Calculations with MACE-MPA-0 in MACE are used to determine the biaxial strain in the (001) plane at which the volume per atom of Mg2Zn3O5 (Imm2) equals 12.287 Å³, within 0.020 Å³. Runs can be performed at -4.5, -3, -1.5 and 0 %, and at no other setting.

At -1.5 %, the first run yields 12.186 Å³. It is known that stretching a crystal usually gives it more volume. As the value was too low, the search moved to 0 %, and the result was 12.294 Å³. The result agrees with the target of 12.287 Å³ within the tolerance, so no further runs were made. An interpolation between runs places exactly 12.287 Å³ at about -0.10 %.